**A search over the strain along [111] under uniaxial stress for a desired transverse strain in CaO (rock salt)**

For CaO (rock salt), the strain along [111] under uniaxial stress is to be found at which the transverse strain equals 0.38 % within 0.04 %. To this end, a series of calculations is performed in UPET with PET-MAD-S 1.6+D3(BJ). Runs were possible at -1.6, -0.8, +0.8 and +1.6 % only, and the discussion below is confined to these settings.

As a starting point, the calculation at +0.8 % gives -0.18 %. At -0.8 %, the calculation gives 0.18 %. This setting was selected because the preceding value was too low and because a crystal that is stretched in one direction usually shrinks across it.

Drawing a straight line through the two most recent results, the target would be met at approximately -1.69 %. The calculation is therefore made at -1.6 %, the nearest available setting, and gives 0.37 %. This is sufficiently close to the target value of 0.38 %, and the search ends here.